Using PBE+D4 in CP2K, we search 9 crystals of space group R3m for one with a shear modulus of 46 GPa, allowing a deviation of 3 GPa. Candidates are calculated one at a time.

We start from the mean nearest-neighbour distance of each candidate, which earlier calculations have already provided:

```
candidate  mean nearest-neighbour distance (Å)
ZnSiN2                                   1.780
Al2AsP                                   2.386
Al2SbAs                                  2.517
BiSbSe3                                  2.878
MgZnSe2                                  2.493
InSbSe3                                  2.777
As2Te2Se                                 2.784
GaBP2                                    2.064
ZnCdSe2                                  2.512
```

For crystals of space group R3m, a larger mean nearest-neighbour distance has mostly gone together with a lower shear modulus in earlier results, and this helps us decide which candidate to try.

For GaBP2, the first candidate, the calculated shear modulus is 84 GPa.

Too high. The next choice is Al2SbAs, with a larger mean nearest-neighbour distance of 2.517 Å, and it yields 35 GPa.

From a linear estimate, a mean nearest-neighbour distance of about 2.415 Å should hit the target. Of the remaining crystals, Al2AsP is closest at 2.386 Å, and its result is 45 GPa.

The search ends here, as this crystal matches what we were looking for.